Calculations with PBE+D2 in Quantum ESPRESSO seek the strain along [0001] under uniaxial stress at which the transverse strain of ZrCdSeC (P3m1) equals -0.25 %, within 0.03 %. The possible settings are -2, -1, +1 and +2 %. Values between them were not calculated.

The search starts at +1 %. This gives -0.19 %. The result so far was too high. Since a crystal that is stretched in one direction usually shrinks across it, the next run used +2 %. It gave -0.32 %. The search ended without a suitable setting. The settings +1 % and +2 % are neighbours, and the target lies between their results. Neither result is within the tolerance. The closest is +1 %, with -0.19 %. Linear interpolation places the target of -0.25 % at about +1.5 %.